Selecting among crystals that contain gallium by effective hole mass

Among 14 crystals that contain gallium, the one with an effective hole mass of 0.537 mₑ, within 0.030 mₑ, was sought by calculating one candidate after another with WC in GPAW. Before these calculations, all structures were relaxed with r2SCAN.

The table below lists the band gap of each candidate, as known from earlier calculations.

| candidate | band gap (eV) |
|---|---|
| AlGaAg2Te4 (I-4) | 0.6 |
| GaB2Sb2As (Imm2) | 0.4 |
| Sc3Al3GaBN8 (Pm) | 2.3 |
| Ga4Te2Se3S (Cm) | 1.7 |
| Al6GaP7 (Cm) | 1.5 |
| AlGaAg2S4 (I-42m) | 1.0 |
| Ga3InP4 (P3m1) | 0.8 |
| Ga3InN4 (P3m1) | 0.7 |
| Ga2CdS4 (I-4) | 2.1 |
| YGa5N6 (P-3m1) | 0.5 |
| AlGaAg2S4 (I-4) | 1.4 |
| GaInP2 (P-4m2) | 0.9 |
| AlGaAg2Se4 (I-4) | 0.7 |
| Al2GaSb2As (Imm2) | 0.5 |

The choice of candidates was guided by a trend seen earlier for crystals that contain gallium: where the band gap is larger, the effective hole mass is mostly larger as well.

The search begins with GaInP2, which gives an effective hole mass of 0.158 mₑ. To raise the value, the search moves to a larger band gap and takes Al6GaP7 (1.5 eV), which gives 0.323 mₑ. A linear estimate from the two latest results places the target near a band gap of 2.3 eV, so Sc3Al3GaBN8, whose band gap of 2.3 eV is the closest among those remaining, is next. It gives 1.602 mₑ. Drawing a straight line through the last two points gives a band gap of roughly 1.6 eV for the target, and the nearest remaining candidate, Ga4Te2Se3S (1.7 eV), yields 0.429 mₑ. Being too low, the result leads to Ga2CdS4, a candidate with a larger band gap of 2.1 eV. Its calculation gives 0.500 mₑ. After five runs, the search closes without finding the crystal. The rule that guided it, applied to the values obtained, calls for a band gap from 2.1 eV to 2.3 eV, but no remaining candidate has a band gap in that range. The closest value came from Ga2CdS4, which gave 0.500 mₑ.